## Search over biaxial strain in the (0001) plane for a given minimum direct gap of Al3As2P (P3m1)

The aim of this series of runs is to find the biaxial strain in the (0001) plane at which the minimum direct gap of Al3As2P (P3m1) reaches 2.195 eV, within 0.007 eV. Each run is a PBE+D3(BJ) calculation in CP2K. Calculations in this data set can be run only at -0.5, 0, +0.5 and +1 %, and no intermediate settings are available.

The first run, at -0.5 %, gives 2.241 eV. The search began at one end of the settings, where the result turned out too high. Only one direction was left open after that, and the following run, at +0.5 %, gave 2.146 eV.

Drawing a straight line through the two most recent results puts the target at about -0.02 %. The closest setting that can be used is 0 %, which gives 2.195 eV. This meets the target of 2.195 eV within the tolerance, and the search stopped after three runs in total.